# Tuning the minimum direct gap of MoS2 (single layer) by strain along a shortest lattice vector under uniaxial stress

This workflow looks for the strain along a shortest lattice vector under uniaxial stress that brings the minimum direct gap of MoS2 (single layer) to 1.73 eV, allowing a deviation of 0.01 eV, and answers the question with PBE calculations in GPAW 26.7.0. Calculations are limited to a fixed set of settings, namely -1.5, 0, +1.5 and +3 %.

At +1.5 %, the starting point, the result is 1.61 eV. This is too low, and a single run does not show which way the setting should move, so a second run follows at 0 %. It gives 1.66 eV. From the last two points, a linear estimate places the target at roughly -2.1 %. The run at -1.5 %, the closest setting on offer, returns 1.73 eV. With this, the target of 1.73 eV is met within the tolerance, and no further runs are needed.

For reference, the runs described so far are listed below in the order in which they were performed.

<table>
<tr><th>strain (%)</th><th>minimum direct gap (eV)</th></tr>
<tr><td>1.5</td><td>1.61</td></tr>
<tr><td>0</td><td>1.66</td></tr>
<tr><td>-1.5</td><td>1.73</td></tr>
</table>